Which of 12 crystals that contain tin has a volume per atom of 24.413 Å³, within 0.400 Å³? We calculate the volume per atom for one candidate at a time. Each run uses r2SCAN+SOC in VASP 6.6.1.

Each candidate comes with a known mean atomic mass. Here are the values.

| candidate | structure | mean atomic mass (u) |
|---|---|---|
| SiSn | wurtzite | 73.40 |
| SnSe | rock salt | 98.84 |
| MgSn | R-3m | 71.51 |
| GeSnTeS | P4/mmm | 87.75 |
| SnPb4Se2S3 | I4/mmm | 120.16 |
| Si5Sn4C | Cm | 62.73 |
| SnC | zinc blende | 65.36 |
| Sn2SeS | Pmm2 | 87.11 |
| SnTe | rock salt | 123.16 |
| SnS | rock salt | 75.38 |
| Si10GeSn8C | P1 | 65.76 |
| SnPbTe2 | P4/mmm | 145.28 |

For crystals that contain tin, earlier results link two properties. A higher mean atomic mass mostly comes with a larger volume per atom. We pick candidates with this in mind.

1. The first candidate is GeSnTeS. Its volume per atom comes out as 25.883 Å³.
2. Too high. We move to a lower mean atomic mass and choose SnS (75.38 u). The result is 24.355 Å³.

This is the crystal we were looking for. The search stops here.